Crystals that contain oxygen with a given effective electron mass

The search seeks, among 11 crystals that contain oxygen, one with an effective electron mass of 0.37 mₑ to within 0.06 mₑ, calculating each candidate in turn with PBE in VASP 6.6.1.

For each candidate, the band gap from earlier calculations is as follows.

```
candidate             band gap (eV)
Sc3Zn2InO8 (Cm)                2.23
ScZn3GaO6 (R3m)                1.15
LaY2ScO6 (R3)                  4.31
SiGe2PbO8 (P2)                 0.81
Cs2AsPH4O8 (Pm)                4.07
ZrSiSn2O6 (Amm2)               2.04
Lu4Se3O3 (Cm)                  1.77
Mg2ZnGeO4 (Amm2)               1.33
AgNO3 (R3m)                    1.69
LaSc2AlO6 (P3m1)               3.04
W2Pb6Br3ClO10 (Amm2)           2.49
```

Candidates are selected according to a trend among crystals that contain oxygen: earlier results show that a larger band gap mostly goes with a larger effective electron mass. For LaSc2AlO6, the first candidate, the effective electron mass comes out as 1.97 mₑ. The value is too high. SiGe2PbO8 is calculated next, because its band gap of 0.81 eV is smaller. The result is 0.17 mₑ. The last two results, joined by a straight line, point to a band gap near 1.06 eV. Among those left, ScZn3GaO6 at 1.15 eV is closest, and it gives 0.22 mₑ. A straight line through the last two results puts the target at a band gap of about 2.17 eV. Of those left, Sc3Zn2InO8 comes nearest (2.23 eV) and gives 0.33 mₑ. This meets the target of 0.37 mₑ within the tolerance, so the crystal is the one looked for.